A minimum optical phonon frequency of 101.7 cm⁻¹, with a tolerance of 4.0 cm⁻¹, is to be found among 8 crystals of space group R-3m. Each candidate is calculated separately with PET-OMAD-S in UPET. From earlier calculations, mean nearest-neighbour distance is available for every candidate and is given in the table below.

| candidate | mean nearest-neighbour distance (Å) |
|---|---|
| Ni3O2 | 1.77 |
| CsLaSe2 | 3.17 |
| ZnPbSe2 | 2.76 |
| Cu2O | 1.82 |
| Sn4TeS3 | 2.91 |
| InCuO2 | 1.91 |
| YHfN2 | 2.29 |
| Hf3Sn3N8 | 2.11 |

The choice was guided by a trend seen in earlier results for crystals of space group R-3m: a larger mean nearest-neighbour distance mostly comes with a lower minimum optical phonon frequency. For Ni3O2, taken as the first candidate, 157.2 cm⁻¹ is obtained. To bring the result down, YHfN2 was tried, having a larger mean nearest-neighbour distance of 2.29 Å. It gives 141.3 cm⁻¹. This is too high, so a crystal with a larger mean nearest-neighbour distance is taken next: ZnPbSe2, with a mean nearest-neighbour distance of 2.76 Å. It gives 38.4 cm⁻¹. No crystal meeting the criterion was identified in three runs. The required mean nearest-neighbour distance is estimated to lie between 2.29 Å and 2.76 Å, judging from the results obtained and the rule followed in the search. None of the candidates not yet computed has a value in that range. The best result was recorded for YHfN2: 141.3 cm⁻¹.